# Finding the share of Se replaced by S that gives Cd4TeSe3 (Pmm2) a chosen volume per atom

The aim here is to find the share of Se replaced by S at which the volume per atom of Cd4TeSe3 (Pmm2) reaches 29.6 Å³, to within 0.1 Å³. This was done with calculations using PBEsol in VASP. The calculations were limited to the settings 0, 33.3, 66.7 and 100 %. Any answer therefore refers to one of these values rather than to a point in between.

At 66.7 %, the first calculation gives 27.8 Å³. As the value is too low and the right direction is not yet known, the next run was at 33.3 %. It gives 28.7 Å³. The value moved towards the target without reaching it, so 0 % was tried next and gives 29.6 Å³. As this falls within the tolerance, no further runs were needed.